Effect of share of In replaced by Al on the maximum zone-centre vibration frequency of GaIn3P4 (P-43m)

Target: a maximum zone-centre vibration frequency of 432.9 cm⁻¹ for GaIn3P4 (P-43m), within 4.0 cm⁻¹. Setting varied: share of In replaced by Al. Method: PBEsol in VASP. Keep in mind that the calculations are available at 0, 33.3, 66.7 and 100 % and at no other settings.

Run 1 is at 33.3 % and yields 404.1 cm⁻¹. That is too low, and a single run does not tell us which way to move. A second run at 0 % gives 327.1 cm⁻¹. Since the last step went the wrong way, we go to the other side, to 100 %, and get 433.7 cm⁻¹. This falls inside the tolerance, so no further runs are needed. In total the search took three runs.

For reference, every run is collected in the following table in the order it was carried out.

\begin{tabular}{lr}
\hline
share replaced (\%) & max. vibration at Γ (cm⁻¹) \\
\hline
33.3 & 404.1 \\
0 & 327.1 \\
100 & 433.7 \\
\hline
\end{tabular}